We search 13 crystals of space group P312 for a minimum optical phonon frequency of 77.7 cm⁻¹, allowing 3.0 cm⁻¹. The minimum optical phonon frequency of each candidate is computed separately with PET-OMat-S in UPET.

Known values of the mean nearest-neighbour distance, from earlier calculations, are as follows:

```
candidate  mean nearest-neighbour distance (Å)
TaNbAl10                                2.8143
TaAl10Fe                                2.7187
LaHfTaO6                                2.0687
TaCrAl10                                2.7374
TaAl10W                                 2.7707
ZrMoN2                                  2.2306
TaMnAl10                                2.7190
TaAl10Re                                2.7485
Ta4CN                                   2.1741
VMoN2                                   2.1093
CdMoSnO6                                2.0061
NbAl10W                                 2.7718
TiTaAl10                                2.8022
```

The choice is guided by earlier results for crystals of space group P312: where the mean nearest-neighbour distance is larger, the minimum optical phonon frequency is mostly higher as well. First, TaNbAl10: the result is 127.2 cm⁻¹. To bring the value down, the next candidate has a smaller mean nearest-neighbour distance. This is ZrMoN2 at 2.2306 Å, giving 77.3 cm⁻¹. The result is close enough to 77.7 cm⁻¹, and this crystal completes the search.